Among 12 crystals that contain germanium, which one has a band gap on the k-point mesh of 1.23 eV, to within 0.09 eV? Candidates are calculated one after the other with PBE+U in VASP. Zero stands for any gap under 0.1 eV. The mean atomic mass is already known for each candidate and is listed in the following table.

```
candidate	structure	mean atomic mass (u)
RbCoGe3O8	C2	37.71
Na2VGeO5	P4/nmm	27.73
Y3Fe5GeO14	P3	36.63
Eu12Pd6Ge	Im-3	133.40
VAgGeO5	C2/c	38.93
EuNiPt2Ge2	P6_3/mmc	124.35
CdFe2GeO5	P2_1/m	41.86
Gd3Ag4Ge	I4/mcm	121.98
MnFeGeO4	Imma	35.34
Gd5Ge2B8	P4/mbm	67.87
Fe6PtGe2O9	I-42m	45.52
Gd2IrGe3	P6_3/mmc	120.77
```

Among crystals that contain germanium, a higher mean atomic mass has mostly been found together with a smaller band gap on the k-point mesh in earlier results, and the search is directed accordingly. Starting with RbCoGe3O8, the result obtained is 1.80 eV. As the result is too high, a candidate with a higher mean atomic mass is taken next. For Gd5Ge2B8 (67.87 u), the calculation gives 0.00 eV. On a linear estimate from the last two results, the target corresponds to a mean atomic mass of about 47.26 u. The candidate nearest to this is Fe6PtGe2O9, at 45.52 u, and the calculation gives 1.22 eV. The value agrees with the target of 1.23 eV within the tolerance, so this crystal is the one being looked for.